Search over strain along [100] under uniaxial stress for the minimum optical phonon frequency of HfMoO5 (C2/m)

At which strain along [100] under uniaxial stress does HfMoO5 (C2/m) have a minimum optical phonon frequency of 35.2 cm⁻¹? Tolerance 0.6 cm⁻¹. Runs use PBEsol in the unnamed plane-wave code. The available settings are -2.4, -1.6, -0.8 and 0 %. Nothing in between can be run.

Run 1, at -0.8 %, gives 46.2 cm⁻¹. Over the target. A second setting is needed, 0 %. Result is 46.9 cm⁻¹. Last step made it worse. Reversed to -1.6 %. Value: 45.3 cm⁻¹. Still short of target. Pushed on to -2.4 %. Result is 35.2 cm⁻¹. This is within the tolerance of the target. The search ends.